## Screening the formation energy of crystals of space group Fm-3m

Which of 16 crystals of space group Fm-3m reaches a formation energy of −1.99 eV/atom, to within 0.20 eV/atom? Candidates are calculated in turn with r2SCAN in VASP.

The following table collects the mean nearest-neighbour distance of each candidate from earlier calculations.

```
candidate,mean nearest-neighbour distance (Å)
InSn3,3.2836
NbAlPb2O6,2.1036
Ba2VInO6,2.1177
Ba2ZrHfO6,2.2584
InAu3,2.8877
YF3,2.3917
Ca2CoWO6,2.0871
Cs2SnBr6,2.9083
Cu3Ru,2.5218
Rb2ZrCl6,2.7231
Ag2SnBr6,2.8165
Cs2NaBiCl6,2.9313
Cs3ScBr6,3.0438
Ba2ScSnO6,2.2436
Na3YF6,2.3207
Cu3Pt,2.5391
```

Earlier results for crystals of space group Fm-3m show that those with a larger mean nearest-neighbour distance mostly have a higher formation energy, and this guides the choice of candidates.

First, YF3 is calculated, giving a formation energy of −4.22 eV/atom. This is too low, so a crystal with a larger mean nearest-neighbour distance is next: Cs2NaBiCl6, with 2.9313 Å. It gives −1.86 eV/atom. The search therefore ends here, with this crystal as the one sought.